Dependence of the strain normal to the plane of YB2 (P6/mmm) on biaxial strain in the (0001) plane

This section determines the biaxial strain in the (0001) plane for which the strain normal to the plane of YB2 (P6/mmm) is 0.41 % within 0.09 %. All runs use PBE in CP2K. Runs are available at -2, -1, +1 and +2 % and at no intermediate or further settings.

A first run at +2 % results in -0.82 %. Because a crystal that is stretched in a plane usually gets thinner across it, a value that is too low indicates which side to search. The next setting was +1 %, and the result was -0.42 %. A linear estimate based on the last two runs gives -1.1 %. This is rounded to the nearest available setting, -1 %, which gives 0.47 %. Since this is close enough to 0.41 %, the search is complete.